Screening of crystals that contain magnesium for a set minimum direct gap

The aim is to find, among 9 crystals that contain magnesium, one with a minimum direct gap of 3.194 eV, within 0.200 eV. Candidates are calculated one at a time with LAK in VASP 6.6.1. PBE was used beforehand to relax the crystal structures. For every candidate, the mean atomic mass is known in advance:

```
candidate   structure  mean atomic mass (u)
Mg6ZnO7          R-3m                 23.09
MgZn3HgTe5        R3m                105.90
MgTi2O5          Cmcm                 25.00
MgSiO3            R-3                 20.08
MgGe2O5          Cmcm                 31.20
MgHfN2          I-42d                 57.70
MgO         rock salt                 20.15
Mg2Zn3O5          R3m                 32.47
MgPb3Se4         R-3m                120.22
```

For crystals that contain magnesium, earlier results indicate that the minimum direct gap is mostly smaller where the mean atomic mass is higher, which informs the choice of candidate.

1. For the first candidate, Mg6ZnO7, the result is 4.296 eV.
2. MgHfN2 follows, as its mean atomic mass of 57.70 u is higher and the last result was too high. The result is 3.334 eV.

That value lies within the tolerance, and the search among crystals ends here after two runs.